Among 11 crystals of space group Cm, a crystal with a formation energy of -0.228 eV/atom, within 0.040 eV/atom, was sought. Candidates were calculated one after another using PBE in SIESTA 5.4.2.

The following values of mean nearest-neighbour distance, one per candidate, came from earlier calculations.

| candidate | mean nearest-neighbour distance (Å) |
|---|---|
| GaInP2 | 2.45 |
| Rb2BrClO6 | 1.91 |
| Sc3InO6 | 2.06 |
| Zn3Cd5S8 | 2.45 |
| Ta2NbCN2 | 2.11 |
| Ag2As2TeSe2S3 | 2.46 |
| Ni3CuSn2Bi | 2.57 |
| Ta2AlCo8Ir | 2.54 |
| Cs2BrClO6 | 1.95 |
| GaInS3 | 2.45 |
| FeCoNi2Si8 | 2.32 |

The choice was guided by earlier results for crystals of space group Cm: in most of them, a larger mean nearest-neighbour distance came with a higher formation energy.

1. The first candidate was Rb2BrClO6, with a formation energy of -0.772 eV/atom.
2. To bring the value up toward the target, Sc3InO6 was taken next for its larger mean nearest-neighbour distance of 2.06 Å. The result was -3.117 eV/atom.
3. Contrary to the rule of thumb, Sc3InO6 moved the result away from the target. This showed that mean nearest-neighbour distance alone did not decide the outcome, and the search went on. Being too low, the value called for a crystal with a larger mean nearest-neighbour distance. Ni3CuSn2Bi, at 2.57 Å, was chosen and gave 0.061 eV/atom.
4. The last two results, joined by a straight line, suggested a mean nearest-neighbour distance of about 2.52 Å. The next run was therefore for Ta2AlCo8Ir, at 2.54 Å, and gave -0.226 eV/atom.

With a result within the tolerance around the target of -0.228 eV/atom, this crystal was taken as the match after four runs.